Runs with PET-OMAD-S in UPET are made on 11 crystals of space group Cm that contain phosphorus, one candidate at a time, to find one with a density of 5.34 g/cm³ to within 0.08 g/cm³.

Each candidate's mean atomic mass is already on hand and is given in the table below.

```
candidate	mean atomic mass (u)
Al4As3P	45.5
GaAlP2	39.7
Al2Ga3BP6	38.3
Al7Ga2As6P3	48.4
Al6Sb2As3P	55.1
Al3Ga3Sb2As3P	65.8
Al2GaInSb2P2	68.0
Ga4Sb3P	84.4
Ga5InAs3P3	65.1
Al5GaInAs6P	57.1
TaVWP3	84.8
```

Among crystals of space group Cm that contain phosphorus, a higher mean atomic mass has mostly gone with a higher density in earlier results. The search uses this as a guide.

First up is Ga5InAs3P3, which gives 4.86 g/cm³. Below target, hence a candidate with a higher mean atomic mass: Al2GaInSb2P2, with 68.0 u, giving 4.43 g/cm³. The rule of thumb fails for Al2GaInSb2P2, whose result is further off than before. So more than mean atomic mass is at work here. Carrying on. Since that is too low, Ga4Sb3P is run next for its higher mean atomic mass (84.4 u). It gives 5.35 g/cm³. This crystal meets the target of 5.34 g/cm³, so no further candidates need checking.